The problem is to find which of 14 crystals of space group Fmm2 has a density of 12.4 g/cm³, within 0.4 g/cm³. The density is calculated with PBEsol in Quantum ESPRESSO, for one candidate at a time.

Each candidate's mean atomic mass is known already, and the table below lists it.

```
candidate      mean atomic mass (u)
CsRbPt3S4                    103.54
Sr2Ca2Al6O13                  27.19
WMoO5                         51.40
AlAg12SiSb2                   99.56
Ca12BiSb3P2O3                 55.48
FeCo2NiB2                     42.34
AlIn3Sb2As2                   95.60
Ru                           101.07
Nb3W2Mo2                     119.76
Ni3IrRu4                      96.57
AlGaIn2As2P2                  67.27
Rb2Ti2Cu2PN3                  46.68
W8SiCN6                       99.68
In4Te2SeS                    103.19
```

Since earlier results for crystals of space group Fmm2 show that a higher mean atomic mass mostly accompanies a higher density, we let the mean atomic mass guide the choice.

The first candidate is Ca12BiSb3P2O3. Its density comes out as 3.9 g/cm³. Too low a value calls for a higher mean atomic mass. The next candidate is Nb3W2Mo2, at 119.76 u, and it yields 12.2 g/cm³. This meets the requirement, and the search is complete after two runs.